Calculations with PET-MAD-S 1.6+D3(BJ), performed in UPET 0.3.1, are used to locate the biaxial strain in the (0001) plane at which W4Se5S3 (P3m1) has a strain normal to the plane of −0.621 %, within 0.080 %. Within this study, a crystal can be computed at -2, -1, +1 and +2 % only.

Starting at −2 % gives a value of 0.975 %.

It is well established that a crystal that is stretched in a plane usually gets thinner across it. As the current result was too high, the setting −1 % was the sensible next choice, and it returned 0.441 %.

A straight line through the last two runs reaches the target at about +1.0 %. The nearest available setting is +1 %, which gives −0.337 %.

A linear estimate from the two most recent results points to roughly +1.7 %. The closest setting that can be used is +2 %, and it yields −0.571 %.

The value is acceptably close to −0.621 %, and no further runs are required.